Question: at which strain along [100] under uniaxial stress does the transverse strain of AgIrWMo (Pmm2) reach −0.20 %, within 0.04 %? Calculations with PET-OMat-S in UPET answer it. Runs are possible only at -1.6, -0.8, +0.8 and +1.6 %.

A run at −1.6 % opens the search with 0.43 %.

Because a crystal that is stretched in one direction usually shrinks across it, a value that is too high calls for a step toward +0.8 %. That run yields −0.19 %.

This lies within the tolerance, so the search ends after two runs.